Searching crystals of space group Pmn2_1 that contain carbon for a given Young's modulus

The search covers 9 crystals of space group Pmn2_1 that contain carbon. For each candidate, UPET calculates the Young's modulus with PET-OMAD-S. The target is 354 GPa, with a tolerance of 10 GPa.

For each candidate, the formation energy is already known from earlier calculations. The table shows these values.

\begin{tabular}{lr}
\hline
candidate & formation energy (eV/atom) \\
\hline
WMoC & -0.145 \\
Ta2Nb2TeC2S & -0.332 \\
Ge3C & 0.398 \\
GePb2C & 0.965 \\
Si6GeSn4C & 0.297 \\
NbWC & -0.353 \\
GeSn2C & 0.525 \\
Ge7C & 0.298 \\
VWC & -0.358 \\
\hline
\end{tabular}

Among crystals of space group Pmn2_1 that contain carbon, a higher formation energy mostly goes with a lower Young's modulus. The search uses this to choose the next candidate.

The search starts with GeSn2C. The result is 101 GPa. Since the value is too low, the next crystal needs a lower formation energy. VWC has a formation energy of −0.358 eV/atom. Its calculated value is 361 GPa. This crystal meets the tolerance. The search among candidates is complete.